## Setting the in-plane stress of ZnCu2GeSe4 (I-42m) by varying the biaxial strain in the (001) plane

The aim of this part is to find the biaxial strain in the (001) plane at which the in-plane stress of ZnCu2GeSe4 (I-42m) reaches -0.59 GPa, to within 0.10 GPa, using MACE-MPA-0 calculations in MACE. Only the settings -2, -1, +1 and +2 % were available for the runs.

At +2 %, the first calculation gives 1.24 GPa. It is known that more stretching needs more tensile stress. As the current value was too high, this pointed towards +1 %, and that run returned 0.64 GPa. According to a straight line through the last two points, the target lies at about -1.1 %. The nearest setting that can be used is -1 %, which gives -0.66 GPa. This meets the target of -0.59 GPa within the tolerance, which brought the search to an end.

Every run described in this section appears in the table below, ordered from first to last.

```
strain (%),in-plane stress (GPa)
2,1.24
1,0.64
-1,-0.66
```